SiGe5N8 (F-43m): finding the biaxial strain in the (001) plane that gives a chosen band gap

Using PBEsol in CP2K 2026.2, I searched for the biaxial strain in the (001) plane that brings the band gap of SiGe5N8 (F-43m) to 1.643 eV, within 0.010 eV. The structures used here had already been relaxed with PBE. The settings are limited to -3, -2, -1 and 0 %, so any run has to use one of them.

The first run, at 0 %, gave 1.783 eV.

Starting from the extreme setting gave a result above the target, so there was only one direction left to go. I moved to -1 %, and the result was 1.718 eV.

The last two runs put the target at about -2.2 % on a straight line. At -2 %, the nearest available setting, I got 1.649 eV.

Since this lies within the tolerance, no further runs were needed. The search took three runs in total.